## Setting the volume per atom of Cd2SeSO8 (Amm2) through the biaxial strain in the (001) plane

The question here is at which biaxial strain in the (001) plane the volume per atom of Cd2SeSO8 (Amm2) reaches 13.779 Å³, within 0.020 Å³. I answered it with PBE+D3(BJ) calculations in CP2K. Keep in mind that we can run it at -1.6, -0.8, 0, +0.8 and +1.6 %, and at no other setting.

I started at 0 %, which gave 13.978 Å³.

The value so far is too high. Since stretching a crystal usually gives it more volume, the next setting belongs on the side that corrects this, so I tried -0.8 %, which gives 13.884 Å³.

The linear estimate from the two latest runs is about -1.69 %. At -1.6 %, the nearest setting available, the result was 13.789 Å³.

This result is close enough to 13.779 Å³, so no further runs are needed. The search took three runs in total.